PBE calculations in VASP 6.6.1 are used to find the pressure that gives Zr2HfGeO8 (P-4m2) an effective hole mass of 1.40 mₑ. A result within 0.01 mₑ counts as a match. The settings that can be computed are 0, 2.5, 5 and 10 GPa.

At 0 GPa, the first result is 1.44 mₑ. The search began at the end of the range. That first value was too high. So the remaining settings all lie on one side. Next comes 5 GPa, which gives 1.37 mₑ.

A linear estimate from the last two runs puts the target near 2.9 GPa. The run is made at 2.5 GPa, the closest available setting. The result is 1.40 mₑ. This lies close enough to the target of 1.40 mₑ. The search stops after three runs.